### Finding the shear strain between [100] and [001] that gives Al2NiRu (P4/mmm) the mean nearest-neighbour distance we want

For Al2NiRu (P4/mmm), we look for the shear strain between [100] and [001] that brings the mean nearest-neighbour distance to 2.493 Å, within 0.002 Å. Each run uses PBEsol in VASP. The settings we can actually compute are 0, +1.5, +3 and +4.5 %, and that is the full list.

The first run, at 0 %, gives 2.534 Å.

Starting at an end of the range, we get a value that is too high. That leaves one direction to search in. +3 % comes next and gives 2.506 Å.

Fitting a straight line to the last two results, we land at roughly +4.4 %. The closest setting is +4.5 %, and there we get 2.492 Å.

We are within the tolerance now, so we can stop. In total it takes three runs.